## Share of Cd replaced by Mg and the mean nearest-neighbour distance of Cd6Te5Se (P31m)

This search looked for the share of Cd replaced by Mg that brought the mean nearest-neighbour distance of Cd6Te5Se (P31m) to 2.7482 Å, within 0.0030 Å, using PBE calculations in VASP 6.6.1. No runs were possible at settings other than 0, 16.7, 50, 83.3 and 100 %.

The first calculation was done at 83.3 % and gave 2.7327 Å. Since the result was too low and a single run did not show the direction, 100 % was tried next. The value there was 2.7268 Å. The straight line through the two latest points met the target at about 39 %. At 50 %, the nearest available setting, the result was 2.7479 Å. This met the target within the tolerance. In all, three runs were made.

All runs described above are listed below in the order in which they were carried out.

```
share replaced (%)	mean nearest-neighbour distance (Å)
83.3	2.7327
100	2.7268
50	2.7479
```